Calculations with PBEsol in SIESTA serve to find the biaxial strain in the (100) plane that brings the volume per atom of MnFe2Co (Cmmm) to 11.146 Å³, to within 0.020 Å³. Calculations are available only at 0, +1.5, +3 and +4.5 %, so the answer must be chosen from these settings.

The first run, at +4.5 %, gives 11.330 Å³. Because stretching a crystal usually gives it more volume, a value that is too high calls for a move to +1.5 %. That setting gives 10.992 Å³. A linear estimate places the target at about +2.9 %. At +3 %, the nearest available setting, the result is 11.157 Å³. The target of 11.146 Å³ is thereby reached within the tolerance, after three runs in total.